Using PBEsol in VASP, we search for the pressure at which the mean nearest-neighbour distance of SiGe2C (Pmm2) equals 2.14 Å within 0.01 Å. Only the settings 0, 2.5, 5 and 7.5 GPa are available for runs.

The first result, at 7.5 GPa, is 2.11 Å.

The value so far is too low. Since pressure usually brings the atoms closer together, the next run used 2.5 GPa, which gave 2.14 Å. That lies within tolerance of the target of 2.14 Å. The search ends after two runs.